Sought among 11 crystals that contain oxygen: a band gap of 6.38 eV, within 0.20 eV. Candidates are calculated one at a time with LDA in the unnamed code.

Known mean atomic mass of each candidate:

| candidate | structure | mean atomic mass (u) |
|---|---|---|
| NaNbO3 | Pm-3m | 33 |
| BiFeO3 | R3m | 63 |
| SiO2 | P6_522 | 20 |
| TiO2 | P2_1/c | 27 |
| NaCrO2 | R-3m | 27 |
| PbBiBrO2 | I4mm | 106 |
| La2O3 | P-3m1 | 65 |
| SiO2 | Im-3m | 20 |
| Cu3O2 | I4/mmm | 45 |
| AlOOH | Pmn2_1 | 15 |
| ZnSnO3 | R-3 | 46 |

Earlier results for crystals that contain oxygen show that a higher mean atomic mass mostly goes with a smaller band gap. This guides the choice of candidates. For La2O3, the first candidate, band gap is 3.76 eV. Since the result falls short, the next pick has a lower mean atomic mass: NaNbO3 at 33 u, yielding 1.67 eV. For NaNbO3 the value went the wrong way, so mean atomic mass is not the only factor. Continuing. Since the result falls short, the next pick has a lower mean atomic mass: AlOOH at 15 u, yielding 6.44 eV. Close enough to 6.38 eV, so this is the crystal sought.